Searching crystals of the CdI2 type for a chosen maximum zone-centre phonon frequency without LO shift

Candidates are calculated one after another until one has a maximum zone-centre phonon frequency without LO shift of 219.0 cm⁻¹, within 9.0 cm⁻¹. The pool holds 12 crystals of the CdI2 type. The method is LDA in CP2K 2026.2.

Each candidate has a volume per atom from earlier calculations. These values are collected in the table.

| candidate | volume per atom (Å³) |
|---|---|
| ZrTe2 | 28.531 |
| SiTe2 | 26.811 |
| Al2Ga | 16.035 |
| SnS2 | 21.414 |
| SnSe2 | 24.689 |
| Al2Co | 12.825 |
| TiTe2 | 25.389 |
| VSe2 | 18.488 |
| TiSe2 | 20.097 |
| VS2 | 15.520 |
| SnTe2 | 29.863 |
| CaSi2 | 20.360 |

This search draws on earlier results for crystals of the CdI2 type. In those, the maximum zone-centre phonon frequency without LO shift was mostly lower when the volume per atom was larger. The next candidate is chosen accordingly.

The search starts with SnS2. The result is 337.7 cm⁻¹.

This is above the target. The next candidate should have a larger volume per atom. The choice is ZrTe2 (28.531 Å³), which gives 223.0 cm⁻¹.

With this result the search is complete after two runs. This crystal is the answer.